Calculations with PBE in ABINIT are used to identify which of 9 crystals that contain sodium has a density of 2.1 g/cm³, within 0.1 g/cm³. The candidates are treated one at a time.

For all candidates, the mean atomic mass is available beforehand. The values are as follows.

```
candidate     structure  mean atomic mass (u)
Na3IO             Pm-3m                 42.37
NaAlH4           I4_1/a                  9.00
CsNaF2           P4/mmm                 48.47
NaSbSeS             R3m                 63.95
NaH6SO6F             R3                 11.74
Na2NiO2          Cmc2_1                 27.33
Na2ScAgF6         Fm-3m                 31.28
NaLiMg2Pd2H6      P-3m1                 24.79
NaLiMg2V2O8        Amm2                 22.03
```

Within crystals that contain sodium, earlier results show a higher density mostly accompanying a higher mean atomic mass, which guides the selection. A first calculation for NaAlH4 yields 1.3 g/cm³. The result lies below the target. Moving to a higher mean atomic mass, the next candidate is NaLiMg2Pd2H6, at 24.79 u, and it gives 3.5 g/cm³. A straight line through the last two results puts the target at a mean atomic mass of about 14.74 u. Of the remaining candidates, NaH6SO6F comes nearest (11.74 u), and it gives 2.3 g/cm³. After three runs, no crystal satisfying the criterion has been found. The results obtained and the rule that directed the search indicate a mean atomic mass in the range from 9.00 u to 11.74 u for the wanted crystal. No candidate that has not yet been tried lies in this range. The nearest value recorded is 2.3 g/cm³, for NaH6SO6F.